At which pressure does the lattice parameter c of InAgO2 (R-3m) reach 18.88 Å, within 0.01 Å? Calculations with WC in SIESTA answer this. Calculations are available only at the following settings: 0, 5, 10 and 20 GPa.

The first run, at 0 GPa, gives 18.97 Å.
The value so far is too high. Since pressure usually shortens the lattice parameters, the next run moves to 10 GPa, which gives 18.82 Å.
Drawing a straight line through the last two results puts the target near 6.0 GPa. At the nearest setting, 5 GPa, the result is 18.88 Å.
The result is close enough to the target of 18.88 Å, and the search stops here.

The following table summarises each of these runs in the order in which they were made.

| pressure (GPa) | c (Å) |
|---|---|
| 0 | 18.97 |
| 10 | 18.82 |
| 5 | 18.88 |